Target minimum direct gap for ZnCd3Te2Se2 (Amm2): a search over strain along [001] under uniaxial stress

Question: what strain along [001] under uniaxial stress gives ZnCd3Te2Se2 (Amm2) a minimum direct gap of 0.976 eV, within 0.004 eV? The runs below use r2SCAN as implemented in GPAW 26.7.0. The settings I can compute are limited to -3.6, -2.4, -1.2 and 0 %.

My first run is at 0 %. It gives 0.917 eV. My first run used the setting at one end of the range, and its result came out too low. That leaves only settings on one side, so I ran −1.2 % next, which gives 0.947 eV. Fitting a straight line to the last two runs, I expect the target near −2.4 %. The run at −2.4 %, the nearest option, gives 0.974 eV. It matches the target of 0.976 eV within the tolerance. Search complete.

I summarise all of these runs in the following table, in the order made.

| strain (%) | minimum direct gap (eV) |
|---|---|
| 0 | 0.917 |
| −1.2 | 0.947 |
| −2.4 | 0.974 |